At what pressure does SiSn (wurtzite) reach a lattice parameter a of 4.14 Å, within 0.01 Å? Calculations with PBEsol in VASP 6.6.1 can answer that, as follows. The set of settings is fixed at 0, 1, 2 and 4 GPa, and runs outside that set are not possible.

At 0 GPa the result is 4.23 Å. The value so far is too high. Since pressure usually shortens the lattice parameters, the next setting to try is 2 GPa, which gives 4.18 Å. A straight line through the last two runs reaches the target at about 3.6 GPa. The nearest available setting is 4 GPa, which gives 4.14 Å. That falls within the tolerance around the target, which ends the search.